The goal is an effective electron mass of 0.459 mₑ, with a tolerance of 0.020 mₑ, among 10 crystals of four elements. We work through them one by one with PBE+D3 calculations in CP2K.

Earlier calculations give us the minimum direct gap for each candidate. They are collected here:

```
candidate,minimum direct gap (eV)
AlBSbAs (R3m),1.243
SrPbI2F2 (R-3m),3.104
Al3In2Sb4As (Imm2),0.425
BaLi4Se2I2 (P4/mmm),1.396
CuCNO (R3m),1.886
B3SbAsP (P3m1),1.470
Al4Sb2AsP (Pm),0.793
Ag2PbAsI (P3m1),0.659
CuTeCN (R3m),1.531
NaTlSb2Se4 (C2/m),0.758
```

Earlier results for crystals of four elements show that those with a larger minimum direct gap mostly have a larger effective electron mass. That gives us a way to choose the next candidate.

1. First we calculate Al3In2Sb4As. The result is 0.043 mₑ.
2. Too low. We go to a larger minimum direct gap and take AlBSbAs, whose minimum direct gap is 1.243 eV. That gives 0.325 mₑ.
3. If we draw a straight line through the last two points, the target sits at a minimum direct gap near 1.632 eV. The closest remaining candidate is CuTeCN, at 1.531 eV, which gives 0.729 mₑ.
4. A straight line through the last two results puts the target at a minimum direct gap of about 1.339 eV. Of the crystals left, BaLi4Se2I2 comes nearest with 1.396 eV, and it gives 0.460 mₑ.

This is close enough to the target of 0.459 mₑ, so the search can stop with this crystal.